### Search for the biaxial strain in the (11-20) plane that gives Se (P3_221) the wanted band gap

The aim is to find the biaxial strain in the (11-20) plane at which Se (P3_221) has a band gap of 0.20 eV (within 0.01 eV), using PBE+D3(BJ) calculations carried out with GPAW with local orbitals. Runs are restricted to 0, +1.2, +2.4 and +3.6 %.

The search begins at 0 %, where the result is 0.43 eV. Here the opening run sat at a limit of the range and came out too high. The search therefore turns to the remaining side, where +2.4 % gives 0.25 eV. From a straight line through the two most recent results, the target should be met at roughly +3.1 %. At +3.6 %, the nearest available setting, the result is 0.18 eV. The settings +2.4 % and +3.6 % are neighbours among those available, and the target of 0.20 eV lies between their results. Neither result is within the tolerance, however. The closer of the two is +3.6 %, with 0.18 eV, and a straight line between the two results reaches 0.20 eV at about +3.3 %.